Selecting from crystals that contain tin by mean nearest-neighbour distance

Which of 11 crystals that contain tin has a mean nearest-neighbour distance of 2.46 Å, within 0.03 Å? To answer this, we calculate the mean nearest-neighbour distance with PBE in Quantum ESPRESSO 7.5, one candidate at a time.

For each candidate we already know the mean atomic mass, as the following table shows.

```
candidate           mean atomic mass (u)
Sr2TiSnO6 (R-3m)                    43.8
HfSnS4 (Cmmm)                       70.9
SiGe2SnS5 (Cm)                      50.3
Si8GeSn (R3m)                       41.6
Sn2Pb3S5 (C2/m)                    101.9
ZnSnTeSe (P4/mmm)                   97.7
Li2ZnSnS4 (Pmn2_1)                  40.8
Sn2Sb2O7 (Fd-3m)                    53.9
SiSn (wurtzite)                     73.4
GeSn (wurtzite)                     95.7
SnO2 (rutile)                       50.2
```

The choice is guided by earlier results for crystals that contain tin. In these, a higher mean atomic mass mostly comes with a larger mean nearest-neighbour distance.

Our first choice is Sn2Pb3S5, and its mean nearest-neighbour distance turns out to be 2.95 Å. This is too high, so a crystal with a lower mean atomic mass comes next: Sn2Sb2O7, with 53.9 u. It gives 2.15 Å. Joining the last two results with a straight line points to a mean atomic mass near 72.5 u. The closest remaining candidate is SiSn, at 73.4 u, which yields 2.62 Å. A linear estimate from the two most recent results suggests a mean atomic mass of roughly 66.8 u. The closest candidate left is HfSnS4, at 70.9 u, which yields 2.53 Å. After four runs, it is worth taking stock. The rule behind the search, together with the values computed so far, places the wanted mean atomic mass between 53.9 u and 70.9 u. None of the candidates left to try has a value in that interval, so the search stops at this point. Of the crystals computed, HfSnS4 came closest, at 2.53 Å.